Searching crystals of space group Pmm2 for a given bulk modulus

This search looks for a crystal with a bulk modulus of 139.85 GPa, within 10.00 GPa, among 11 crystals of space group Pmm2. The bulk modulus is calculated with SevenNet-l3i5 in SevenNet, one candidate at a time. Each candidate has a volume per atom from earlier calculations. These values are collected in the following table.

```
candidate	volume per atom (Å³)
VWCN	9.703
HfTi2WSi4	15.735
AlIn5As4N2	22.394
BeCdSeS	21.427
TaNbNi6	12.358
Ni3CuAg2Sn2	15.156
Co6Si5Ge	11.366
Zr3NbO8	11.607
MnBeSeS	20.014
CrMoC2	9.480
Co6NiPd	11.517
```

For crystals of space group Pmm2, earlier results show a trend. Where the volume per atom is larger, the bulk modulus is mostly lower. The choice of candidates follows this trend.

Candidate one is VWCN. It yields 367.02 GPa. Since the value is too high, the next crystal needs a larger volume per atom. MnBeSeS has a volume per atom of 20.014 Å³. Its calculated value is 76.72 GPa. The result lies below the target. The search moves to a smaller volume per atom. The next candidate is HfTi2WSi4, with 15.735 Å³. It yields 138.88 GPa. The sought crystal has been found. No further candidates are checked.